At what volume per atom does Pb (fcc) reach a pressure of -2.3 GPa, within 0.2 GPa? I addressed this with a series of SVWN5 calculations in the unnamed code. Calculations can be carried out only at the following settings: 29.11, 29.716, 30.323, 31.535 and 32.142 Å³.

The first run, at 29.716 Å³, gave -1.3 GPa. The value obtained so far was too high. Since a smaller volume means a higher pressure, I chose 31.535 Å³ as the next setting, which gave -3.7 GPa. A straight line through the last two runs reaches the target at about 30.47 Å³. The nearest available setting is 30.323 Å³, which gave -2.2 GPa. With this value inside the tolerance, I stopped the search after three runs in total.

The runs discussed so far are summarised below, in the order in which I made them.

```
volume per atom (Å³),pressure (GPa)
29.716,-1.3
31.535,-3.7
30.323,-2.2
```